At which share of Al replaced by Sc does the mean nearest-neighbour distance of AlAgO2 (R-3m) reach 1.9632 Å, within 0.0050 Å? PBEsol calculations in VASP 6.6.1 are used to find out. Calculations are available only at 0, 33.3, 66.7 and 100 %.

We start at 100 % and obtain 2.0642 Å. Too high a value from the first run, made at the outermost setting, leaves one side to search. Running 66.7 % next yields 1.9918 Å. The direction is right, so the search continues further, to 33.3 %, and obtains 1.9773 Å. A linear estimate from the last two points gives about 1 %. The closest setting available, 0 %, gives 1.9617 Å. With the result this close to 1.9632 Å, within the tolerance, no further runs are needed. The search took four runs.

All runs described above are listed below in the order they were made.

| share replaced (%) | mean nearest-neighbour distance (Å) |
|---|---|
| 100 | 2.0642 |
| 66.7 | 1.9918 |
| 33.3 | 1.9773 |
| 0 | 1.9617 |